For MnFeNi6 (P4/mmm), the biaxial strain in the (001) plane is varied until the mean nearest-neighbour distance comes within 0.004 Å of 2.419 Å. All runs use PET-OMat-S in UPET 0.3.1. No setting other than -3.6, -2.4, -1.2 and 0 % is open for a run.

First run: 2.479 Å at -1.2 %.

The value so far is too high. It is known that stretching a crystal usually moves its atoms apart. The next setting is therefore -2.4 %. It gives 2.448 Å.

A straight line through the last two runs reaches the target at about -3.5 %. The nearest available setting is -3.6 %. It gives 2.418 Å.

That is within the allowed distance from 2.419 Å. The search is complete.

The complete set of runs is tabulated here in sequence.

| strain (%) | mean nearest-neighbour distance (Å) |
|---|---|
| -1.2 | 2.479 |
| -2.4 | 2.448 |
| -3.6 | 2.418 |